Which biaxial strain in the (001) plane brings the mean nearest-neighbour distance of NaVS2 (C2/m) to 2.5348 Å, within 0.0020 Å? Calculations with PBEsol, carried out in VASP 6.6.1, settle this. The available runs are limited to 0, +1.5, +3 and +4.5 %.

The search starts at 0 %, where the value is 2.5014 Å. At this stage the value is too low. Because stretching a crystal usually moves its atoms apart, the search moves to +3 %. The result is 2.5246 Å. A linear estimate from the last two runs puts the target near +4.3 %. We run at +4.5 %, the closest available setting, and obtain 2.5358 Å. With this result the target is met within the tolerance. In total the search took three runs.

All of these runs are collected in the following table. They appear in the order in which they were carried out.

```
strain (%)  mean nearest-neighbour distance (Å)
0                                        2.5014
3                                        2.5246
4.5                                      2.5358
```